Matching a required maximum gap near the Fermi level within a set of point defects in crystals that contain gallium

Calculations with PBE+D3 in GPAW were run one candidate at a time to find which of 8 point defects in crystals that contain gallium gives a maximum gap near the Fermi level of 1.14 eV within 0.04 eV.

The table below records the distance to the site's neighbours of each candidate, as obtained in earlier calculations.

| candidate | crystal structure | defect | mean distance to neighbours (Å) |
|---|---|---|---|
| Ga2SeS | R3m | 12.5% Cd | 2.5340 |
| GaAlP2 | P3m1 | 4.17% Se | 2.5323 |
| AlGa2N3 | P3m1 | S-doped, cell of 24 atoms | 2.3009 |
| GaN | wurtzite | P-doped, cell of 36 atoms | 2.2435 |
| GaAlN2 | R-3m | 12.5% C | 2.0932 |
| Ga4AsP3 | R-3m | Si-doped, cell of 32 atoms | 2.3880 |
| GaP | zinc blende | Pb-doped, cell of 32 atoms | 2.6600 |
| Ga2AsP | R3m | 25% Te | 2.6955 |

The candidates were ordered using a trend found in earlier results for point defects in crystals that contain gallium: those with a larger distance to the site's neighbours mostly had a smaller maximum gap near the Fermi level. The search started with P-doped GaN, which gave 1.28 eV. To bring the value down, a larger distance to the site's neighbours was needed. S-doped AlGa2N3, at 2.3009 Å, was calculated and returned 1.50 eV. Against expectation from the distance to the site's neighbours, the result for S-doped AlGa2N3 moved away from the target. The search was continued. Since the value exceeded the target, GaAlP2 with 4.17% Se was chosen for its larger distance to the site's neighbours of 2.5323 Å. The result was 1.16 eV. This crystal matched the requirement, and the search ended after three runs.